### The biaxial strain in the (110) plane at which GeO2 (rutile) attains a prescribed mean nearest-neighbour distance

The biaxial strain in the (110) plane is varied until the mean nearest-neighbour distance of GeO2 (rutile) lies within 0.0010 Å of 1.8681 Å. The mean nearest-neighbour distance is obtained with OFR2 in VASP. Only the settings -2.25, -1.5, -0.75 and 0 % are available for calculation.

The first run, at 0 %, gives 1.8860 Å. The search has so far given a value that is too high. We used the fact that stretching a crystal usually moves its atoms apart to choose the next setting. That setting is -0.75 %. The result is 1.8770 Å.

From a straight line through the last two results, the target lies at about -1.49 %. The next run is at -1.5 % and gives 1.8682 Å. The deviation from 1.8681 Å is within the tolerance. In total, the search took three runs.